We look for a crystal with a volume per atom of 31.9 Å³ within 0.9 Å³ among 10 crystals of space group P4/mmm that contain chlorine. Each candidate gets its own AM05 calculation in SIESTA. For each candidate, the mean atomic mass is already known:

<table>
<tr><th>candidate</th><th>mean atomic mass (u)</th></tr>
<tr><td>MgZr2As3Cl</td><td>67</td></tr>
<tr><td>Cs2PdCl4</td><td>73</td></tr>
<tr><td>Na2BrCl</td><td>40</td></tr>
<tr><td>K2PdCl4</td><td>47</td></tr>
<tr><td>MgZr2N3Cl</td><td>41</td></tr>
<tr><td>Rb2PdCl4</td><td>60</td></tr>
<tr><td>Li2ClF</td><td>17</td></tr>
<tr><td>Rb2CdPbCl6</td><td>70</td></tr>
<tr><td>K2FeCuCl6</td><td>41</td></tr>
<tr><td>K2ICl</td><td>60</td></tr>
</table>

Earlier results on crystals of space group P4/mmm that contain chlorine guide the search. In that group, crystals whose mean atomic mass is higher mostly have a larger volume per atom. K2PdCl4 comes first. Its volume per atom is 28.7 Å³. We need a higher mean atomic mass and take Rb2PdCl4, with 60 u. It returns 31.7 Å³. This meets the target 31.9 Å³, so this crystal is the one we look for. The search ends after two runs.